I searched for the share of V replaced by Ti at which the lattice parameter a of VC (rock salt) comes to 4.137 Å, with a tolerance of 0.002 Å, running PBEsol in the unnamed plane-wave code. Runs are only possible at 0, 6.25, 12.5 and 25 %, so I'll stick to those.

My first run was at 25 %, which gives 4.158 Å. With the first run placed at one end of the range of settings and its result too high, all remaining candidates lie on a single side. Among them, 6.25 % comes next, and it gives 4.127 Å. The straight line through the last two results hits the target around 12.3 %. The closest setting is 12.5 %, and that gives 4.138 Å. That meets the target within the tolerance, after three runs.